### Screening point defects in crystals that contain selenium for a given maximum gap near the Fermi level

The aim is to find, among 10 point defects in crystals that contain selenium, one whose maximum gap near the Fermi level equals 0.8 eV within 0.1 eV. Candidates are calculated one at a time with PBE, using CP2K. Values of distance to the site's neighbours for all candidates, known from earlier calculations, are collected in the table below.

```
candidate   crystal structure                                             defect  mean distance to neighbours (Å)
Pb3Se2S                  Immm                         Ga-doped, cell of 30 atoms                           3.0706
Cd2TeSe                   R3m                          I-doped, cell of 28 atoms                           3.1514
Al2GaInSe6                 Cm                                           16.7% Ge                           2.5488
Zn4Te2SeS                Amm2                                           6.25% Cu                           2.5142
HgSe                   P3_221                         Cd-doped, cell of 24 atoms                           2.6616
Zn2CdSeS2                  Cm                                              25% P                           2.4506
Pb2SeS                   R-3m  14.3% P, +1.5% biaxial strain in the (0001) plane                           2.9304
Bi2SeO2                I4/mmm                         Cl-doped, cell of 25 atoms                           3.6252
Cd2SeS                   P3m1                                           5.56% Sb                           2.8095
W3Se2S4                     –                                    12.5% Sb, sheet                           2.8039
```

For point defects in crystals that contain selenium, earlier results indicate that the maximum gap near the Fermi level is mostly smaller where the distance to the site's neighbours is larger. This trend guides the search.

The first candidate is Cl-doped Bi2SeO2, with a calculated maximum gap near the Fermi level of 0.4 eV. This is below the target, so a crystal with a smaller distance to the site's neighbours is next: I-doped Cd2TeSe, with 3.1514 Å. It gives 0.2 eV. The value for I-doped Cd2TeSe lies further from the target than expected from the distance to the site's neighbours. This shows that the distance to the site's neighbours is not all that counts. The search proceeds. Since the result falls short of the target, the next candidate has a smaller distance to the site's neighbours. This is Cd-doped HgSe (2.6616 Å), which gives 0.8 eV. With a result matching 0.8 eV, this crystal is the one sought, identified after three runs.